# Screening crystals that contain gallium by band gap

Question: which of 11 crystals that contain gallium has a band gap of 2.19 eV, within 0.06 eV? We calculate the band gap with optB88-vdW in VASP, one candidate at a time. Here is the mean nearest-neighbour distance of each candidate, known from earlier calculations:

```
candidate,mean nearest-neighbour distance (Å)
GaAlN2 (R-3m),2.07
GaCu6Pb (Pmm2),2.57
ScGaN2 (R-3m),2.18
Ga4SeC2S (I-4),2.12
Al2GaAs2P (P3m1),2.43
ScGaP2 (R-3m),2.62
Ga2BP3 (Imm2),2.12
TiGaNi (P-62m),2.50
Ga2TeSe (Pm),2.53
ScGaAs2 (R-3m),2.73
ScGaSb2 (R-3m),2.95
```

Among crystals that contain gallium, a larger mean nearest-neighbour distance has mostly gone with a smaller band gap in earlier results, so the search uses that.

We start with ScGaN2, which gives 1.50 eV.

The result is below the target, so we move to a smaller mean nearest-neighbour distance. Ga4SeC2S has 2.12 Å and gives 1.47 eV.

That is further off, although the mean nearest-neighbour distance of Ga4SeC2S pointed the other way. So the mean nearest-neighbour distance is only a guide. The search continues. Since that is too low, we pick a crystal with a smaller mean nearest-neighbour distance, namely GaAlN2 at 2.07 Å. It gives 2.17 eV.

So this is the crystal we were looking for.